Using PBEsol in Quantum ESPRESSO, we look for the share of O replaced by F at which the lattice parameter a of TiSiO4 (Cmmm) equals 6.23 Å to within 0.03 Å. The choice is limited to 0, 6.25, 12.5 and 25 %. Runs at other settings are not possible.

The search begins at 6.25 %, with a result of 6.34 Å.

The result lies above the target, but a single run says nothing about the direction. A second run at 0 % gives 6.24 Å. The result lies within the tolerance, which completes the search after two runs.